In this section I try to find which of 14 crystals that contain gallium has a transverse speed of sound of 2.3 km/s to within 0.1 km/s, calculating the transverse speed of sound of one candidate after another with GFN1-xTB in tblite 0.8.0.

Each candidate is listed below together with its mean atomic mass, which was known in advance.

```json
[
  {"candidate": "Al8GaInP10 (Cm)", "mean atomic mass (u)": 35.51},
  {"candidate": "AlGa2As3 (Cc)", "mean atomic mass (u)": 65.20},
  {"candidate": "Ga4SbAs3 (P6_3mc)", "mean atomic mass (u)": 78.18},
  {"candidate": "Al4Ga4P7N (Cm)", "mean atomic mass (u)": 38.60},
  {"candidate": "Ga2InP3 (Imm2)", "mean atomic mass (u)": 57.86},
  {"candidate": "AlGa5As4P2 (Pmm2)", "mean atomic mass (u)": 61.44},
  {"candidate": "Al3Ga2AsP4 (R3m)", "mean atomic mass (u)": 41.92},
  {"candidate": "Al3GaAs3P (R3m)", "mean atomic mass (u)": 50.80},
  {"candidate": "Al2Ga2InAsP4 (Cm)", "mean atomic mass (u)": 50.70},
  {"candidate": "Ga10SbAsP8 (Pm)", "mean atomic mass (u)": 57.09},
  {"candidate": "Sc2Ga5InN8 (P-42m)", "mean atomic mass (u)": 41.59},
  {"candidate": "Al2Ga2InP5 (Imm2)", "mean atomic mass (u)": 46.31},
  {"candidate": "Ga8GeSnO16 (P-1)", "mean atomic mass (u)": 38.66},
  {"candidate": "AlGa3As2P2 (Pm)", "mean atomic mass (u)": 55.99}
]
```

For crystals that contain gallium, earlier results indicate that a higher mean atomic mass usually goes together with a lower transverse speed of sound. This helped in deciding which candidate to try.

The search begins with Ga10SbAsP8, for which the calculation gives 2.9 km/s. The result is too high, which points to a higher mean atomic mass. The next candidate is therefore Ga4SbAs3, with a mean atomic mass of 78.18 u, and it gives 2.3 km/s. This is close enough to the target of 2.3 km/s, so this crystal is the one that was sought, found after two runs.